### CaZn2SbN (Pmmm): the pressure that gives a wanted lattice parameter b

Question: which pressure gives CaZn2SbN (Pmmm) a lattice parameter b of 4.9073 Å, to within 0.0040 Å? Runs with GPAW at the PBEsol level settle it. Runs are available only at 0, 1.5, 3 and 4.5 GPa.

The first run, at 4.5 GPa, gives 4.8616 Å. The value so far is too low. Since pressure usually shortens the lattice parameters, the next setting is 1.5 GPa, which gives 4.9083 Å. The target, 4.9073 Å, is met within tolerance, and the search ends. Interpolation between the runs gives about 1.56 GPa for exactly 4.9073 Å.